## Exercise: finding a wanted transverse speed of sound among crystals with the rock-salt structure

Our target is a transverse speed of sound of 2.834 km/s, with a tolerance of 0.090 km/s. The candidates are 9 crystals with the rock-salt structure. We compute their transverse speeds of sound one by one with optB88-vdW in CP2K.

Before starting, we collect the mean nearest-neighbour distance of each candidate. These results come from earlier calculations and appear in the table below.

```
candidate,mean nearest-neighbour distance (Å)
NbN,2.222
ZrN,2.307
TiN,2.125
MgS,2.621
LaS,2.949
HfN,2.263
TaP,2.536
PbSe,3.141
HfB,2.417
```

Earlier results for crystals with the rock-salt structure show a trend. Those with a larger mean nearest-neighbour distance mostly have a lower transverse speed of sound. We use this to guide the choice.

A first calculation for TiN yields a transverse speed of sound of 5.901 km/s.

Too high. Next comes LaS, with a larger mean nearest-neighbour distance of 2.949 Å. It yields 2.572 km/s.

That value is too low. A smaller mean nearest-neighbour distance should help, so we try TaP (2.536 Å). The result is 2.757 km/s.

The value matches the target within the tolerance. This crystal is the one sought, found after three runs.